Goal: find the pressure that gives BaTiO3 (R3m) a density of 6.34 g/cm³, to within 0.03 g/cm³. Each run is a vdW-DF-cx calculation in SIESTA 5.4.2. The search is limited to 0, 4, 8 and 16 GPa. Runs at other settings are not possible.

At 0 GPa, the first run gives 6.02 g/cm³.

The current value is too low, and pressure raises the density. We therefore try 8 GPa and get 6.35 g/cm³.

That matches 6.34 g/cm³ within the tolerance, and the search is done.